Using vdW-DF-cx in SIESTA 5.4.2, we calculated the effective electron mass for one candidate at a time in order to find which of 8 crystals of space group Pmm2 that contain oxygen reaches 0.578 mₑ within 0.020 mₑ. Prior calculations have established the band gap of all the candidates, and we summarise them as follows.

\begin{tabular}{lr}
\hline
candidate & band gap (eV) \\
\hline
Ca3ZnO4 & 1.97 \\
TaPb2SbO6 & 0.63 \\
TiZnCl2O2 & 1.96 \\
BaSrTi2O6 & 1.81 \\
TaPb2BiO6 & 1.25 \\
Hf2SiSnO8 & 3.36 \\
TiCdCl2O2 & 2.07 \\
TiHgCl2O2 & 1.99 \\
\hline
\end{tabular}

In previous work on crystals of space group Pmm2 that contain oxygen, crystals with a larger band gap were found for the most part to have a larger effective electron mass. This observation informed the order in which candidates were examined. For the first candidate, TaPb2BiO6, the calculation gave 0.520 mₑ. To raise the value, a candidate with a larger band gap was selected. BaSrTi2O6, with 1.81 eV, gave 0.572 mₑ. This crystal thus satisfies the target of 0.578 mₑ and concludes the search.